Out of 11 crystals of space group P6_3/mmc, we look for a crystal whose electronic permittivity comes to 3.7, allowing 0.1. Its electronic permittivity is computed candidate by candidate with r2SCAN in the unnamed plane-wave code. From earlier calculations, we know the band gap of each candidate. The values are collected in the table below.

| candidate | band gap (eV) |
|---|---|
| SrO | 3.03 |
| Zn2AlInO5 | 2.15 |
| AgCl | 1.81 |
| GaAgO2 | 1.13 |
| AlAgS2 | 2.12 |
| YAlO3 | 4.37 |
| LiScO2 | 4.34 |
| ScAuO2 | 2.24 |
| MgO | 4.09 |
| LiO | 2.83 |
| MgS2 | 1.33 |

Since earlier results for crystals of space group P6_3/mmc show that a larger band gap mostly goes with a lower electronic permittivity, the band gap of each candidate serves as a guide in choosing which one to try.

Taking LiO first, we obtain 2.9. Because the last value is too low, the next candidate should have a smaller band gap. Zn2AlInO5, at 2.15 eV, is chosen and yields 3.8. This is within the tolerance around the target of 3.7, so the crystal sought has been found.